### Solution: choosing one of the crystals of space group P-3m1 by its elastic constant C12

I want to find, among 14 crystals of space group P-3m1, one with an elastic constant C12 of 201 GPa within 7 GPa. Each candidate is calculated separately with PET-OMat-S in UPET.

Earlier calculations give the volume per atom of each candidate, as listed below.

```
candidate,volume per atom (Å³)
BaSrIn4P4,27.8
Gd2O3,14.5
Ta4V6SiPb,15.7
Au3Sn2Sb4,26.7
AuPtSn2,22.2
Fe2Ni9Pt,11.4
NbMo5N6,10.2
V3MoC2,11.4
BaCaSi4,23.5
TaRuN2,10.4
ZrHfTaN3,11.5
TaAl5Si2C4,12.2
Hf3Ti3Al6C10,11.4
Fe5NiTe6,18.3
```

Earlier results for crystals of space group P-3m1 show that those with a larger volume per atom mostly have a lower elastic constant C12. I use this to choose the next candidate. I begin with Gd2O3 and get an elastic constant C12 of 137 GPa. The result is below the target. Next I try NbMo5N6, whose volume per atom is smaller (10.2 Å³), and obtain 203 GPa. This is the crystal I was looking for, found after two runs.